The question: at which strain along [100] under uniaxial stress does the mean nearest-neighbour distance of ScAlIn4N6 (Cm) reach 2.0710 Å, within 0.0006 Å? We answer it with PBE calculations in VASP. The available settings are -2, -1, 0, +1 and +2 %. No other values can be run.

At 0 %, the first run gives 2.0684 Å. We try +1 % next, because the value is too low and stretching a crystal usually moves its atoms apart. The run gives 2.0714 Å. The tolerance is met, and no further run is needed. An exact value of 2.0710 Å would need about +0.87 %, by interpolation between the runs.